Using PBE+D3(BJ) in GPAW, I vary the pressure until the density of InAlN2 (P3m1) is 5.594 g/cm³ to within 0.030 g/cm³. My runs have to be done at one of 0, 5, 10, 15 and 20 GPa.

First setting tried: 0 GPa. Result: 5.438 g/cm³. Result is too low. From physics, pressure raises the density. Next I ran 10 GPa, and it gave 5.750 g/cm³. A straight line through the last two runs reaches the target at about 5.0 GPa. The nearest setting available is 5 GPa, which gives 5.601 g/cm³. Close enough to 5.594 g/cm³. Search done.